# Screening crystals of two elements for a target shear modulus

Which of 16 crystals of two elements has a shear modulus of 37 GPa within 5 GPa? Shear modulus is calculated one candidate at a time with PET-OMat-S in UPET.

The volume per atom of the candidates, from earlier calculations:

```
candidate	volume per atom (Å³)
HfZn3 (Fm-3m)	16.310
TiZn (CsCl type)	15.569
Si5Pb (P3m1)	23.351
NbW4 (C2/m)	16.523
Cs2S (antifluorite)	46.473
Co4Ru (C2/m)	11.513
NiRu2 (CdI2 type)	13.001
Al3Sn (Cmmm)	19.823
HfRh3 (Cu3Au type)	15.269
Ni3Ge (Cu3Au type)	11.359
Ni3Pd2 (C2/m)	12.718
Mn8N (Fm-3m)	10.631
NiPd (P4/nmm)	13.111
Na3Sb (P6_3/mmc)	29.918
NiRu2 (Immm)	12.845
Zr3Mn (P4/mmm)	19.573
```

For crystals of two elements, earlier results link a larger volume per atom mostly to a lower shear modulus. The choice of candidates follows this. The first candidate, Ni3Ge, gives 88 GPa. Above the target, so a larger volume per atom is tried next. Si5Pb, at 23.351 Å³, gives 36 GPa. Close enough to 37 GPa, so this is the crystal sought.